Biaxial strain in the (111) plane needed for a given volume per atom in MgAu (CsCl type)

We look for the biaxial strain in the (111) plane that brings the volume per atom of MgAu (CsCl type) to 20.0 Å³, within 0.1 Å³, using EAM calculations in LAMMPS 22 Jul 2025. The accessible settings are limited to -3, -1.5, 0, +1.5 and +3 %.

Starting at 0 %, the result is 19.1 Å³. So far the value is too low, and stretching a crystal usually gives it more volume. Hence the next run uses +1.5 %. Result: 19.5 Å³. The last two runs give a linear estimate of about +3.4 %. At +3 %, the nearest available setting, the result is 20.0 Å³. This matches the target of 20.0 Å³ within the tolerance, so the search ends after three runs.